In this part I wanted to find out which of 12 crystals that contain indium has a mean nearest-neighbour distance of 2.2753 Å, within 0.0300 Å. I calculated the mean nearest-neighbour distance for one candidate at a time with MACE-MPA-0 in MACE.

The candidates and their known mean atomic mass are given in the following table.

```
candidate    structure  mean atomic mass (u)
ScInN2            C2/m                    47
Ga5InN6             R3                    46
Al3InSb3As         R3m                    79
CuInS2            Aem2                    61
AlGa3InAs5          C2                    73
LiInO            P-42m                    46
GaIn6SbAs6         R3m                    95
In5P3N2           Imm2                    70
In2AgAuO4        P-6m2                    75
AlGa2In2As5         P1                    77
YSc3In3N7         I4mm                    48
GaIn3SbAs3         R3m                    95
```

Since earlier results for crystals that contain indium show that a higher mean atomic mass mostly means a larger mean nearest-neighbour distance, I used the mean atomic mass to decide where to look next. I began the search with Ga5InN6 and obtained 1.9750 Å. Since the result was below the target, I moved to a higher mean atomic mass and tried AlGa3InAs5 (73 u), which gave 2.5090 Å. I drew a straight line through my last two results, which reaches the target at a mean atomic mass of roughly 61 u. I therefore chose CuInS2, whose mean atomic mass is 61 u, and got 2.3605 Å. The value was too high. I therefore picked YSc3In3N7, with a lower mean atomic mass of 48 u, and got 2.2780 Å. This crystal is the one I was looking for, so the search ended there.